We searched for the share of Rh replaced by Cu that brought the density of Rh (fcc) to 9.38 g/cm³, within 0.20 g/cm³, using PBEsol calculations in VASP. The available settings were 0, 25, 50, 75 and 100 %, and no runs were made at other values.

The first run, at 25 %, gave 11.79 g/cm³. This came out too high, but one run alone did not show the direction, so a second run followed at 50 %, giving 10.96 g/cm³. Drawing a straight line through the last two results gave about 98 % for the target. The run at 100 %, the nearest possible setting, gave 9.29 g/cm³. The value fell within the tolerance around the target of 9.38 g/cm³, which ended the search.